**Which of the crystals that contain aluminium reaches the wanted density**

Among 12 crystals that contain aluminium, one with a density of 4.860 g/cm³ (tolerance 0.200 g/cm³) is wanted. Candidates are calculated singly with PBE+D3(BJ) in VASP 6.6.1. The mean atomic mass of each candidate is already known:

| candidate | structure | mean atomic mass (u) |
|---|---|---|
| LiAlAuPb | F-43m | 109.52 |
| AlB2AsN4 | P3m1 | 22.44 |
| Al4B4AsP3N4 | P-6m2 | 23.44 |
| AlGaAg2Se2O2 | Pm | 62.80 |
| Al3B5P4N4 | Cm | 19.68 |
| AlGa2As3 | P3m1 | 65.20 |
| AlN | wurtzite | 20.49 |
| AlB7PN7 | Imm2 | 14.48 |
| AlBiO3 | cubic perovskite | 56.79 |
| Al2SeS | P3m1 | 41.25 |
| Al3Ag | P-3m1 | 47.20 |
| ZnAl2S4 | R3m | 35.37 |

Previous results for crystals that contain aluminium show mean atomic mass and density rising together in most cases, with a higher mean atomic mass usually paired with a higher density. This guides the selection.

For Al2SeS, the first candidate, the calculated density is 2.987 g/cm³. Too low. The next candidate, AlGaAg2Se2O2, has a higher mean atomic mass of 62.80 u and gives 6.169 g/cm³. A straight line through the last two results puts the target at a mean atomic mass of about 53.93 u. Of the remaining candidates, AlBiO3 comes nearest (56.79 u) and gives 8.830 g/cm³. The result for AlBiO3 moved away from the target, against the rule of thumb, so the mean atomic mass is not all that counts. Since the value is too high, we choose Al3Ag, whose mean atomic mass is lower at 47.20 u. The result is 4.881 g/cm³. This crystal matches the target of 4.860 g/cm³, and the search ends after four runs.